Screening crystals that contain oxygen by electronic permittivity

Among 11 crystals that contain oxygen, we look for one with an electronic permittivity of 5.8 ± 0.2. Candidates are calculated one by one with PBEsol in Quantum ESPRESSO. The crystal structures were relaxed beforehand with PBE. Known band gaps of the candidates, from earlier calculations:

| candidate | structure | band gap (eV) |
|---|---|---|
| TiO2 | I4_1/amd | 2.07 |
| SrTiO3 | cubic perovskite | 1.78 |
| HfTiO4 | F-43m | 4.02 |
| BaTiO3 | P4mm | 1.77 |
| ZrSiO4 | F-43m | 5.01 |
| TiO2 | P4_2/mnm | 1.81 |
| Mg3ZnO4 | P-43m | 2.57 |
| SiGeO4 | F-43m | 4.08 |
| BaSrTi2O6 | I4mm | 1.80 |
| TiO2 | Fd-3m | 3.23 |
| SnO2 | I4_1/amd | 1.21 |

For crystals that contain oxygen, a larger band gap has mostly gone with a lower electronic permittivity in earlier results, and the choice follows this. For TiO2 (Fd-3m), the first candidate, the electronic permittivity is 3.2. The value falls short of the target, so the choice moves to a smaller band gap. BaTiO3 (1.77 eV) gives 5.9. The search is over: this is the crystal sought. Total: two runs.